Selecting among crystals that contain scandium by their volume per atom

Our target is a volume per atom of 12.30 Å³, within 0.10 Å³, among 12 crystals that contain scandium. Candidates are calculated one at a time with SevenNet-0+D3(BJ) in SevenNet. The mean atomic mass of each candidate is already available, as the following table shows.

```
candidate,structure,mean atomic mass (u)
ScPO4,I4_1/amd,23
ScNbPb2O6,Pmm2,65
ScTaGe2O8,I-4m2,42
YScAl2N4,P2/m,30
Sc2AlN3,I4/mmm,26
La2ScInO6,R-3,53
SrSc2ZrO6,P4/mmm,36
La2ScAlO6,R-3,45
LaY2Sc3O9,Cm,40
Sc4Zr3O12,R-3,34
ScTaO4,P2_1,48
ScAl2Cu3O6,C2/m,32
```

We are guided by earlier results for crystals that contain scandium, in which a higher mean atomic mass mostly came with a larger volume per atom.

The first candidate is SrSc2ZrO6, with a volume per atom of 12.69 Å³. Since the value is too high, the next candidate should have a lower mean atomic mass. We chose ScAl2Cu3O6, with 32 u, and found 10.79 Å³. The last two results, joined by a straight line, suggest a mean atomic mass of about 35 u. Among the remaining crystals, Sc4Zr3O12 with 34 u is closest. Its result is 12.18 Å³. Our results, together with the rule that guided the search, narrow the mean atomic mass of the wanted crystal to a window from 34 u to 36 u. No untried candidate lies in that window, so the search ends here after three runs. The closest result was 12.18 Å³ for Sc4Zr3O12.